The question here is which biaxial strain in the (0001) plane gives HfNb3O8 (R-3m) a density of states near the Fermi level of 0.696 states/eV per atom, within 0.010 states/eV per atom. It is answered by a series of r2SCAN calculations in the unnamed code. Calculations are available only at the settings -2, -1, 0, +1 and +2 %.

The initial run is made at 0 % and gives 0.802 states/eV per atom.

The first result exceeds the target. To learn which way the value changes, a second run is made at +2 %, and it yields 0.619 states/eV per atom.

A straight line fitted to the previous two runs crosses the target at about +1.2 %. The next calculation uses the closest available setting, +1 %, and yields 0.693 states/eV per atom.

This is close enough to the target of 0.696 states/eV per atom, and the search stops.